Search over biaxial strain in the (0001) plane for a set mean nearest-neighbour distance of LiAlO2 (R-3m)

The question is which biaxial strain in the (0001) plane brings the mean nearest-neighbour distance of LiAlO2 (R-3m) to 1.952 Å, within 0.001 Å. Calculations with PBEsol in Quantum ESPRESSO 7.5 answer it. Runs are possible only at -1, -0.5, 0, +0.5 and +1 %.

Run one is at 0 %. It gives 1.963 Å. So far the result is too high. Since stretching a crystal usually moves its atoms apart, the next setting is -0.5 %. It gave 1.958 Å.

Fitting a straight line to the last two points puts the target at about -1.10 %. The run at -1 %, the nearest option, gives 1.952 Å. This is close enough to 1.952 Å. The search is complete.